**Selecting a crystal by transverse speed of sound from crystals of four elements**

Which of 9 crystals of four elements comes to a transverse speed of sound of 2.8 km/s, within 0.1 km/s? Calculations with PET-OMat-S in UPET 0.3.1, made one candidate at a time, answer this.

Earlier calculations provide the following values of the volume per atom for the candidates.

| candidate | structure | volume per atom (Å³) |
|---|---|---|
| PtIrRuMo3 | Amm2 | 15.1 |
| ScZrHf2N | Cmcm | 18.8 |
| Hg4Te2SeS | P4/mmm | 26.4 |
| MgCdHgSe3 | P3m1 | 29.2 |
| Ga3InAs2N2 | Fmm2 | 18.3 |
| Mg3Zn2Cd3Te8 | Pm | 33.9 |
| ZrMn6Al3As3 | P-6m2 | 14.2 |
| HfTiPb2N4 | Pmc2_1 | 17.3 |
| Al8Cd2NiPt | P2/m | 18.6 |

The choice was guided by earlier results for crystals of four elements, in which a larger volume per atom mostly came with a lower transverse speed of sound. I began with HfTiPb2N4, which gave 2.0 km/s. With the result too low, a smaller volume per atom was called for, and ZrMn6Al3As3 (14.2 Å³) came next, giving 3.8 km/s. A straight line through the last two results put the target at a volume per atom of about 15.9 Å³. Of the remaining candidates, PtIrRuMo3 came nearest (15.1 Å³) and gave 2.8 km/s. With this result inside the tolerance, this crystal is the one sought, found after three runs.